### Adjustment of pressure toward a set density for Ni2PtSi2Ge (Pmm2)

At which pressure does the density of Ni2PtSi2Ge (Pmm2) come to 9.56 g/cm³, within 0.04 g/cm³? This was answered with PET-OMat-S calculations in UPET. Runs were possible only at 0, 4, 8 and 16 GPa.

A first calculation at 0 GPa returned 9.15 g/cm³. The value so far was too low. Since pressure raises the density, the next run used 4 GPa, which gave 9.38 g/cm³.

The last two results, joined by a straight line, pointed to about 7.1 GPa. The nearest setting was 8 GPa, which gave 9.59 g/cm³. The tolerance was met at this point, and the search for 9.56 g/cm³ was complete.